The band gap of AlInO3 (R32) should come to 2.351 eV, within 0.007 eV. The question is which strain along [1-100] under uniaxial stress achieves this, and PBEsol+D3(BJ) calculations in GPAW settle it. A separate method, PBEsol, was used to relax the structures first. The calculations could be run only at 0, +0.75, +1.5 and +2.25 %.

A first run at 0 % returns 2.484 eV.

The first run sat at one end of the range of settings, and its result came out too high. That leaves settings on one side only. The next run, at +1.5 %, gives 2.396 eV.

Drawing a straight line through the last two results points to about +2.27 %. The closest setting we can use is +2.25 %. It gives 2.350 eV.

This meets the target closely enough, and the search ends.